## Which of the crystals that contain bismuth has the wanted effective electron mass

Which of these 14 crystals that contain bismuth comes to an effective electron mass of 0.60 mₑ, within 0.03 mₑ? Each is calculated in turn with PBEsol using VASP. Earlier calculations give the band gap of each candidate:

| candidate | band gap (eV) |
|---|---|
| Sc2InBiO6 (Cm) | 2.394 |
| NaHf2BiO6 (I-42m) | 2.356 |
| Na3CaBiSe4 (P-43m) | 1.921 |
| LiBiTeSe (Pmn2_1) | 0.752 |
| Sc2GaBiN4 (C2/m) | 1.115 |
| ScBiO3 (P3m1) | 1.342 |
| Ge2Bi2O7 (Fd-3m) | 2.277 |
| Cs2BiSbTe4 (C2/m) | 0.761 |
| La2AlBiO6 (Fm-3m) | 0.799 |
| Ta4Fe4BiSb3 (P-43m) | 0.814 |
| LaSc2BiO6 (R32) | 1.849 |
| YBiSbBrO4 (I4/mmm) | 0.811 |
| Cs3Bi7Se12 (Cm) | 0.550 |
| K4AgAuBiSb (Cm) | 1.008 |

Among crystals that contain bismuth, a larger band gap has mostly gone with a larger effective electron mass in earlier results, and the search uses this.

The calculation for Ta4Fe4BiSb3, the first candidate, gives 0.35 mₑ. The last value is too low. A larger band gap points to ScBiO3, at 1.342 eV, which gives 0.33 mₑ. The result for ScBiO3 moved away from the target, against the rule of thumb. So the band gap is not all that counts, and the search continues. To raise the result, we choose Na3CaBiSe4, whose band gap of 1.921 eV is larger. The calculation gives 0.59 mₑ. That settles the search: this crystal is the one wanted.